From 10 crystals of space group F222, find one with a formation energy of -0.4629 eV/atom, to within 0.0200 eV/atom. Candidates are calculated singly with LDA in SIESTA.

From earlier calculations, the candidates have the mean nearest-neighbour distances shown in the table.

| candidate | mean nearest-neighbour distance (Å) |
|---|---|
| TiMoSi4 | 2.49 |
| TiTaSi4 | 2.52 |
| HfVAl2Sb2 | 2.74 |
| ScTaCd2As2 | 2.76 |
| ScVAl2Sb2 | 2.75 |
| SnPb | 3.08 |
| ScTaIn2As2 | 2.78 |
| TiNbSi4 | 2.52 |
| ScTaGa2As2 | 2.65 |
| ScTaAl2As2 | 2.66 |

Guide for the choice: in earlier results for crystals of space group F222, the formation energy is mostly higher where the mean nearest-neighbour distance is larger.

Starting with TiNbSi4, the result is -0.6811 eV/atom.

The result lies below the target, so ScTaAl2As2, whose mean nearest-neighbour distance is larger at 2.66 Å, is tried. It gives -0.4600 eV/atom.

After two runs, ScTaAl2As2 gives -0.4600 eV/atom and so meets the target of -0.4629 eV/atom.